## Setting the bulk modulus of ScInN2 (P3m1) by share of In replaced by Ga

Target: a bulk modulus of 130 GPa for ScInN2 (P3m1), tolerance 1 GPa. Variable: share of In replaced by Ga. Calculations: PBE in the unnamed code. The set of permitted settings is 0, 33.3, 66.7 and 100 %. Runs outside this set are not possible.

The search starts at 66.7 %, which gives 140 GPa.

The result is above the target. A second run at 0 % is needed to see which way to go, and it gives 130 GPa. The result meets the target of 130 GPa within tolerance. The search ends after two runs.